Band gap among crystals that contain zinc

Task: pick out, from 15 crystals that contain zinc, one with a band gap of 1.857 eV (within 0.070 eV). The band gap comes from LDA runs in VASP 6.6.1, one crystal per run. The calculations used structures already relaxed with a different method, r2SCAN.

The known values of mean atomic mass for the candidates are as follows.

| candidate | mean atomic mass (u) |
|---|---|
| ZnCu2PbSe4 (I-4) | 89.44 |
| ZnSiN2 (R3m) | 30.37 |
| Sc2Zn4FeGe2 (I4/mmm) | 61.39 |
| Zn2PbTe2Se (Cm) | 112.02 |
| Na4ZnCdS4 (I222) | 39.80 |
| Zn2AlAuTe4 (I-42m) | 108.14 |
| Zn2PbN2 (P2/m) | 73.19 |
| V2Zn5Pt (C222) | 77.98 |
| HfZnGa2N4 (I-42m) | 54.92 |
| CdZnS2 (P-4m2) | 60.48 |
| Hf2Zn (I4/mmm) | 140.79 |
| Zn3As2 (Pn-3m) | 69.20 |
| Zn2CdSe3 (P3m1) | 80.01 |
| Zn4TeSe2S (I-42m) | 72.39 |
| ZnPbSe2 (I4/mcm) | 107.63 |

Earlier results for crystals that contain zinc show a pattern. Those with a higher mean atomic mass mostly have a smaller band gap. This guides our choice.

Our first choice is Zn4TeSe2S. The calculation gives 1.128 eV. Too low. The next candidate should have a lower mean atomic mass. We take Na4ZnCdS4 (39.80 u), which gives 1.845 eV. This crystal meets the target of 1.857 eV. The search is complete.